# Matching a wanted electron affinity within films that contain sulfur: a computational search

Among 10 films that contain sulfur, we look for an electron affinity of 3.95 eV, allowing 0.10 eV. Candidates are calculated one after another with PBE+D3(BJ) in VASP. The geometries used here come from earlier relaxations with PBE.

The table below lists the band gap for every candidate, taken from earlier calculations.

| candidate | crystal structure | film | band gap (eV) |
|---|---|---|---|
| Cd2SeS(11-20) | P3m1 | 8.6 Å | 1.7 |
| CsGaS2(001) | C2/c | 16.6 Å | 2.7 |
| CdZnS2(11-20) | R3m | 6.0 Å | 2.0 |
| Zn3TeSeS(010) | Cm | 6.1 Å | 2.0 |
| LaSO(110) | Cmce | 10.9 Å | 1.8 |
| LaAgSO(100) | P4/nmm | 16.4 Å | 1.1 |
| SnSeS(110) | Imma | 8.1 Å | 0.7 |
| Zn5Se3S2(100) | I-4m2 | 8.0 Å | 2.0 |
| RbLuSO(11-20) | R3m | 7.4 Å | 2.4 |
| AgGaS2(110) | I-42d | 8.2 Å | 1.6 |

We are guided by a trend from earlier results for films that contain sulfur: a larger band gap mostly comes with a smaller electron affinity.

The first candidate is CsGaS2(001), with an electron affinity of 2.58 eV. The result is below the target. Next is CdZnS2(11-20), with a smaller band gap of 2.0 eV, giving 3.94 eV. With this result the crystal meets the target of 3.95 eV, and we stop after two runs.